Among 11 sheets that contain sulfur, one with an ionisation energy of 7.024 eV, within 0.070 eV, is sought. Calculations use LDA in CP2K 2026.2, one candidate per run. Crystal structures were relaxed beforehand with PBE+D3(BJ).

The table lists the band gap of every candidate, taken from earlier calculations.

| candidate | form | band gap (eV) |
|---|---|---|
| SnS2 | single layer | 1.421 |
| As2S3 | 2 layers | 1.788 |
| Ga2In2TeS3 | single layer | 1.003 |
| Sb4Te3S3 | 2 layers | 0.282 |
| ZrSn2S6 | 2 layers | 0.690 |
| AgSO3F | 2 layers | 1.950 |
| InS | 5 layers | 1.183 |
| SiSn3S8 | 2 layers | 1.037 |
| In3TeSeS | 2 layers | 0.830 |
| Sc2Sb2Te3S3 | 2 layers | 0.714 |
| Mo2SeS3 | 2 layers | 1.149 |

The choice is guided by earlier results for sheets that contain sulfur: where the band gap is larger, the ionisation energy is mostly higher as well. Starting with ZrSn2S6, the calculated ionisation energy is 6.718 eV. The value is too low. In3TeSeS, whose band gap is larger at 0.830 eV, gives 5.603 eV. For In3TeSeS, the result departs from the target despite its band gap. The search goes on. To raise the value, As2S3 (band gap 1.788 eV, so larger) is tried: 5.421 eV. The rule of thumb fails for As2S3: its result is further from the target. Factors besides band gap play a part. AgSO3F follows, chosen for its larger band gap of 1.950 eV. Result: 7.040 eV. The target is met within the tolerance, and this crystal ends the search.